We search 9 crystals of four elements for a volume per atom of 14.109 Å³, allowing 0.500 Å³. The candidates are calculated one after another with SevenNet-l3i5, using SevenNet.

For all candidates, the mean atomic mass is known in advance:

```json
[
  {"candidate": "Hg3TeSeS (P3m1)", "mean atomic mass (u)": 140.1},
  {"candidate": "Ba3MgNb2O9 (P-3m1)", "mean atomic mass (u)": 51.1},
  {"candidate": "LuTaSi2O8 (I-4m2)", "mean atomic mass (u)": 45.0},
  {"candidate": "La2SiGeO7 (Cm)", "mean atomic mass (u)": 44.6},
  {"candidate": "NaYSi2O6 (P4/mmm)", "mean atomic mass (u)": 26.4},
  {"candidate": "MgCo6Si4Ge2 (P3m1)", "mean atomic mass (u)": 48.9},
  {"candidate": "CoNiAu2Sn4 (C2/m)", "mean atomic mass (u)": 123.3},
  {"candidate": "MgZnAl4Se8 (F-43m)", "mean atomic mass (u)": 59.2},
  {"candidate": "LuTiSeO6 (P312)", "mean atomic mass (u)": 44.2}
]
```

The choice is guided by earlier results for crystals of four elements, in which a higher mean atomic mass mostly comes with a larger volume per atom.

The first candidate is MgCo6Si4Ge2, with a volume per atom of 12.416 Å³.

Since the value is too low, we choose MgZnAl4Se8, whose mean atomic mass is higher, at 59.2 u. Its result is 22.285 Å³.

The linear estimate from the last two results is a mean atomic mass of about 50.7 u. Of the crystals left, Ba3MgNb2O9, at 51.1 u, is nearest, and it gives 14.271 Å³.

This is the crystal we were looking for, so the search ends here.